**Locating the pressure at which ThAu2 (P6/mmm) attains a prescribed volume per atom**

Calculations with r2SCAN in VASP are used to determine the pressure at which ThAu2 (P6/mmm) attains a volume per atom of 22.72 Å³, to within 0.05 Å³. The search is confined to the settings 0, 1.5, 3, 4.5 and 6 GPa, since these are the only ones at which a run can be made.

The first run, at 4.5 GPa, gives 21.91 Å³. It is known that pressure lowers the volume per atom. With the current value too low, this fixes the side on which the search must continue, and the run with 1.5 GPa returned 22.44 Å³. On a linear estimate based on the last two runs the target lies at roughly -0.1 GPa. Of the settings available, 0 GPa comes closest, and there the result is 22.74 Å³. This lies within the tolerance, and the search ends here.